Search over 11 crystals of three elements for a bulk modulus of 104.1 GPa, to within 3.0 GPa. Calculations: SevenNet-0 in SevenNet, one crystal at a time. Previously calculated volume per atom per candidate:

```
candidate          volume per atom (Å³)
GeSnO4 (Cmmm)                     11.15
Co3Ag5Ru2 (P-6m2)                 15.18
In3TlN4 (P3m1)                    16.61
Mn3Al3Rh2 (P-6m2)                 15.41
CoNiCu2 (I-4m2)                   11.39
Sc3InN4 (P4/mmm)                  11.82
Ta2SO4 (C2/m)                     21.29
Mn5CoSi6 (Immm)                   13.68
Si2N2O (Cmc2_1)                   12.18
GaIn7N8 (Pmm2)                    15.61
Mn2Ni9Pt (Cmmm)                   11.50
```

Earlier results for crystals of three elements show that those with a larger volume per atom mostly have a lower bulk modulus. Used this to choose the next candidate. For Mn5CoSi6, taken first, the calculated bulk modulus is 204.2 GPa. Going to a larger volume per atom because the value is too high: In3TlN4, volume per atom 16.61 Å³, result 106.0 GPa. This is the crystal sought (target 104.1 GPa). Search stopped after two runs.